To identify which of 13 antimony-doped crystals reaches a change in volume per atom of 1.17 %, within 0.10 %, the candidates are calculated in turn with r2SCAN in VASP. For each candidate, the distance to the site's neighbours from earlier calculations is shown in the table.

```
candidate  crystal structure                      defect  mean distance to neighbours (Å)
La2BiO2               I4/mmm  Sb-doped, cell of 25 atoms                           3.9338
LaRu2Si2              I4/mmm  Sb-doped, cell of 25 atoms                           2.5672
V3Si                   Pm-3n  Sb-doped, cell of 32 atoms                           2.7286
Ge4Te3Se                  Cm  Sb-doped, cell of 24 atoms                           2.9322
SiGeSn2                  R3m  Sb-doped, cell of 28 atoms                           2.7443
Hf3SiO8                 Immm  Sb-doped, cell of 48 atoms                           2.0886
Ge3C2S2                   P3  Sb-doped, cell of 28 atoms                           2.5612
Si3Sn                  P-4m2  Sb-doped, cell of 32 atoms                           2.5941
Fe3Ge                  Fm-3m  Sb-doped, cell of 32 atoms                           2.5786
Cs2SiF6                Fm-3m  Sb-doped, cell of 36 atoms                           2.0344
Ag3Au3Sn2              P-6m2  Sb-doped, cell of 24 atoms                           3.0333
SiC                 wurtzite  Sb-doped, cell of 48 atoms                           2.3412
CdHgTeS                 Pmm2  Sb-doped, cell of 32 atoms                           2.8230
```

The choice is guided by earlier results for antimony-doped crystals, in which those with a larger distance to the site's neighbours mostly have a smaller change in volume per atom.

1. Sb-doped LaRu2Si2 is calculated first and yields 2.36 %.
2. The result exceeds the target, and a candidate with a larger distance to the site's neighbours is therefore chosen, namely Sb-doped Ge4Te3Se (2.9322 Å). It yields -1.45 %.
3. A distance to the site's neighbours of about 2.6812 Å is estimated for the target by a straight line through the last two points. Sb-doped V3Si, with 2.7286 Å, comes nearest and yields 2.01 %.
4. Linear estimation from the last two results gives a distance to the site's neighbours of about 2.7780 Å. The nearest remaining candidate, Sb-doped SiGeSn2 (2.7443 Å), is calculated and gives 0.23 %.

From the results so far and the rule that guided the search, the wanted crystal is expected to have a distance to the site's neighbours between 2.7286 Å and 2.7443 Å. No untried candidate falls in this range, so the search is ended here. The closest result was obtained for Sb-doped V3Si, with 2.01 %.